In this example we ask which of 13 crystals of space group I-4 has a minimum direct gap of 2.139 eV, within 0.100 eV. The minimum direct gap is calculated for one candidate at a time, using PBE0@PBE in GPAW 26.7.0. The geometry of each crystal was fixed in advance by a relaxation with PBEsol. To guide the search we use the mean atomic mass, which is known for each candidate and shown in the following table.

```
candidate,mean atomic mass (u)
BPS4,28.3
BNO4,14.8
Li2AlInS4,35.5
Li2AlInSe4,58.9
Si4PbC5,38.0
LiIn2AgTe4,106.9
AlGa4Sb5,91.5
LiIn2AgSe4,82.5
Ag2HgGeS4,77.2
SiGeSn2O8,38.8
Li2AlInTe4,83.3
YAl2InN4,39.2
Al2CdSe4,68.9
```

Within crystals of space group I-4, earlier results show that the minimum direct gap is mostly smaller when the mean atomic mass is higher. This observation guides the choice that follows.

To begin with, we calculate Si4PbC5 and find a minimum direct gap of 3.961 eV.

Because this is too high, the next run is for Li2AlInSe4, a crystal with a higher mean atomic mass (58.9 u). It yields 3.821 eV.

The result lies above the target. We therefore turn to LiIn2AgSe4, which has a higher mean atomic mass of 82.5 u, and obtain 2.377 eV.

If we draw a straight line through the last two results, we expect the target near a mean atomic mass of 86.4 u. The closest remaining crystal is Li2AlInTe4 (83.3 u), which yields 3.316 eV.

Here the rule of thumb fails: the result for Li2AlInTe4 is further from the target. The mean atomic mass is a useful guide, but not a complete one. Since the value is too high, the next candidate should have a higher mean atomic mass. We take LiIn2AgTe4 (106.9 u) and find 2.234 eV.

This is the crystal we were looking for, and the search ends here after five runs.